We sought the biaxial strain in the (10-10) plane at which the minimum direct gap of HfTi2Pb3O9 (P-3m1) reaches 2.228 eV, within 0.010 eV, using PBE calculations in GPAW 26.7.0. Runs are available at -3, -2, -1 and 0 % and at no other settings.

Starting at -3 %, we obtain 2.052 eV.
An undershoot at the very first run, which used the outermost setting, leaves a single direction open. Moving one step in that direction, to -1 %, gives 2.228 eV.
This meets the target within the tolerance, and the search is therefore complete.